**Determination of the biaxial strain in the (110) plane at which LiAlSi (half-Heusler) attains a specified volume per atom**

For LiAlSi (half-Heusler), the biaxial strain in the (110) plane is to be found at which the volume per atom equals 17.772 Å³ within 0.060 Å³. Runs are made with PBEsol in GPAW. Only the settings -2, -1, 0, +1 and +2 % can be used for runs.

The first run, at 0 %, gives 17.231 Å³.

The current value being too low, the next setting is taken on the side indicated by the fact that stretching a crystal usually gives it more volume. At +1 %, 17.505 Å³ is found.

The last two runs, joined by a straight line, put the target at roughly +2.0 %. The run is made at +2 %, the nearest available setting, and gives 17.788 Å³.

Agreement with the target within the tolerance is reached, and the search is closed, three runs having been made.